The question addressed is which of 10 crystals that contain silicon has a formation energy of -2.8397 eV/atom, within 0.1000 eV/atom. The formation energy is calculated one candidate at a time with MACE-MPA-0 in MACE 0.3.16. Earlier calculations provide the volume per atom of every candidate, as shown below.

| candidate | structure | volume per atom (Å³) |
|---|---|---|
| Zr2HfSiO8 | P-4m2 | 11.1 |
| ZrHfSiGeO8 | I-4m2 | 11.6 |
| LaPt2Si2 | I4/mmm | 18.4 |
| SiO2 | Pnma | 12.6 |
| Ni2SiGe | P2_1/c | 12.9 |
| Sr5Si3 | I4/mcm | 32.1 |
| Si4Ge4Sn3Pb | Cm | 26.3 |
| Mg3Si2GeAs6 | P31m | 25.7 |
| SiGeSn2S8 | Imm2 | 22.0 |
| CoNi2PtSi4 | Pm | 12.8 |

The selection is guided by a trend seen in earlier results for crystals that contain silicon: where the volume per atom is larger, the formation energy is mostly higher as well.

A first calculation was made for Mg3Si2GeAs6, giving -0.1762 eV/atom.

Since the result was too high, Zr2HfSiO8 was chosen next for its smaller volume per atom of 11.1 Å³. A value of -3.0781 eV/atom was obtained.

The linear estimate based on the last two results is a volume per atom of about 12.3 Å³. Since SiO2, with 12.6 Å³, comes nearest among the remaining candidates, it was chosen, and -2.7871 eV/atom was found.

The result matches the target, -2.8397 eV/atom, and this crystal is accepted. The search is completed after three runs.